The aim here is to find the biaxial strain in the (001) plane at which the in-plane stress of In3BiAsP (Pm) reaches 0.94 GPa within 0.09 GPa, using SevenNet-0 calculations in SevenNet. Runs are available at -1.6, -0.8, +0.8 and +1.6 % and at no other settings, which means the setting in question can only be one of these.

The initial run is made at -0.8 % and gives -0.43 GPa. It is known that more stretching needs more tensile stress. With the current value too low, this pointed the search toward +1.6 %, and the run there gave 0.88 GPa. Since the value is within the tolerance, the search ends at this run, having used two runs in total.